### Volume per atom of MoN2 (P-6m2) as a function of biaxial strain in the (0001) plane

The biaxial strain in the (0001) plane is sought at which MoN2 (P-6m2) has a volume per atom of 9.44 Å³, with a tolerance of 0.02 Å³. Calculations with PBEsol in Quantum ESPRESSO decide the question. Runs can be performed at 0, +0.75, +1.5 and +2.25 %, and at no other setting.

Starting at 0 %, the result is 9.32 Å³. The current result is too low, and stretching a crystal usually gives it more volume. The search therefore moves to +1.5 %. Result: 9.55 Å³.

The linear estimate based on the last two runs is +0.78 %. At +0.75 %, the nearest setting available, the result is 9.44 Å³. The deviation from 9.44 Å³ is within the tolerance. The search is complete after three runs.